At which strain along [001] under uniaxial stress does the volume per atom of Ti3W4 (Fmmm) come to 16.671 Å³, to within 0.010 Å³? Calculations with EAM in LAMMPS are used to answer this. Calculations are available only at the following settings: -1.6, -0.8, 0, +0.8 and +1.6 %.

The first run, at 0 %, gives 16.593 Å³.

So far the result is too low. It is known that stretching a crystal usually gives it more volume. The search therefore moves to +0.8 %, which yields 16.667 Å³.

This lies within the tolerance around the target of 16.671 Å³, and the search ends after two runs.